Target: a volume per atom of 8.28 Å³ for Si3N4 (Fd-3m), with a tolerance of 0.02 Å³. We vary the pressure and calculate each case with PBE in GPAW 26.7.0. The settings we can actually compute are 0, 4, 8 and 16 GPa, and no others.

Run one, at 0 GPa: 8.51 Å³.

The current value is too high, and pressure lowers the volume per atom. So the next run uses 8 GPa. The result is 8.29 Å³.

The result matches 8.28 Å³ within the tolerance, which ends the search after two runs.